This search looks for an effective hole mass of 0.328 mₑ, within 0.060 mₑ, among 9 crystals of four elements. Each candidate is calculated in turn, using r2SCAN in the unnamed code. The table lists the band gap of each candidate from earlier calculations.

| candidate | band gap (eV) |
|---|---|
| Al4SbAsP2 (I-42m) | 1.253 |
| Al3GaIn2N6 (P31m) | 1.962 |
| AlGaIn2O6 (P-6m2) | 2.513 |
| Al2GaInSb4 (Pmm2) | 0.773 |
| Mg2Cd2TeS3 (P3m1) | 0.843 |
| Ga2CuPS2 (I-4m2) | 0.779 |
| Mg2CdHg3O6 (C2/m) | 1.833 |
| YScAl2O6 (I-42m) | 3.476 |
| NaLiAl2O4 (C222_1) | 4.860 |

Earlier results for crystals of four elements show that those with a larger band gap mostly have a larger effective hole mass. This guides the choice.

1. First we calculate NaLiAl2O4. The effective hole mass is 2.674 mₑ.
2. Too high. We pick a candidate with a smaller band gap, Mg2Cd2TeS3 (0.843 eV). The result is 0.367 mₑ.

The search is complete. This is the crystal it was looking for.